Which of these 9 crystals with the cubic perovskite structure has a maximum zone-centre phonon frequency without LO shift of 157.3 cm⁻¹, give or take 10.0 cm⁻¹? We go through them one by one, computing the maximum zone-centre phonon frequency without LO shift with r2SCAN in VASP.

Earlier calculations provide the bulk modulus for all of the candidates, collected in this table:

| candidate | bulk modulus (GPa) |
|---|---|
| LaAlO3 | 213.4 |
| KNiF3 | 91.7 |
| BaWO3 | 205.6 |
| KCaF3 | 55.4 |
| RbCaF3 | 55.7 |
| RbCdBr3 | 29.3 |
| CsCaF3 | 55.8 |
| CaMoO3 | 206.6 |
| SrMoO3 | 200.4 |

Among earlier results for crystals with the cubic perovskite structure, those with a higher bulk modulus mostly have a higher maximum zone-centre phonon frequency without LO shift, so that is what guides the choice here.

1. The first calculation is for RbCaF3, and the result is 431.5 cm⁻¹.
2. The result is too high, so a crystal with a lower bulk modulus comes next: RbCdBr3, with a bulk modulus of 29.3 GPa. It gives 161.3 cm⁻¹.

With that result, close to 157.3 cm⁻¹, this crystal is the one the search was looking for.